**Screening crystals of four elements for a given value of formation energy**

This section searches 10 crystals of four elements for one whose formation energy is −0.6644 eV/atom, within 0.0400 eV/atom. Each candidate is calculated in turn with PBE in the unnamed code. Values of the volume per atom for all candidates come from earlier calculations and are shown here.

```
candidate    structure  volume per atom (Å³)
Fe2Co2Au3Pt       P4mm                  14.6
HfTaNb2C3          R3m                  12.9
Ti3Co2NiGe3       Amm2                  13.9
Co2Pt2SiGe          Pm                  13.3
Ga2In3As2P3         Cm                  25.2
LaLuRh6B4       P6/mmm                  13.5
Sc3AlInN5          R3m                  11.2
CaZr2PbO6         Cmmm                  14.0
AlW3Mo2N6           Cm                  10.0
La4MgIn3Ag8      Pm-3m                  23.9
```

Since earlier results for crystals of four elements show a larger volume per atom mostly going with a higher formation energy, the volume per atom is used to guide the choice. Starting with Ga2In3As2P3, the calculation gives −0.2799 eV/atom. This is too high, so a crystal with a smaller volume per atom is next: Fe2Co2Au3Pt, whose volume per atom is 14.6 Å³. It gives 0.0269 eV/atom. Contrary to the rule of thumb, Fe2Co2Au3Pt lies further from the target, which shows that the volume per atom alone does not decide the result. The search goes on. With the value too high, a candidate with a smaller volume per atom follows. Sc3AlInN5, whose volume per atom is 11.2 Å³, gives −1.2301 eV/atom. A straight line through the last two results puts the target at a volume per atom of about 12.7 Å³. Of the candidates left, HfTaNb2C3 comes nearest (12.9 Å³), and it gives −0.6523 eV/atom. This is the crystal sought, since its result meets the target of −0.6644 eV/atom.